The density of ZrTi2 (P-6m2) should reach 7.492 g/cm³, within 0.100 g/cm³. The share of Ti replaced by Nb needed for this is found from r2SCAN calculations in VASP. Calculations are available only at the following settings: 0, 25, 50, 75 and 100 %.

The search begins at 25 %, with a result of 6.063 g/cm³. The result lies below the target, and one run cannot show which way to move. The run at 75 % gives 7.259 g/cm³. The last step went the right way but not far enough, so the next run is at 100 %. It gives 7.827 g/cm³. Neither 75 % nor 100 % gives a result within the tolerance, although the target of 7.492 g/cm³ lies between their results and no setting exists between them. The closer of the two is 75 %, with 7.259 g/cm³. Linear interpolation puts the target near 85 %.

The complete sequence of runs is summarised below.

```
share replaced (%)	density (g/cm³)
25	6.063
75	7.259
100	7.827
```